# Adjusting the minimum direct gap of Al2GaInN4 (I-42m) by shear strain between [100] and [001]

At which shear strain between [100] and [001] does Al2GaInN4 (I-42m) attain a minimum direct gap of 1.65 eV, within a tolerance of 0.01 eV? Calculations with PBEsol in Quantum ESPRESSO are used to answer this. Prior to these calculations, all structures were relaxed with PBE. Calculations are available only at the following settings: 0, +2.25, +4.5 and +6.75 %.

An initial calculation at 0 % yields 1.71 eV. At the extreme setting used first, the computed value is too high. The remaining settings lie on a single side, and +4.5 % is taken next. It gives 1.65 eV. This value agrees with the target of 1.65 eV within the tolerance, so no further run is required.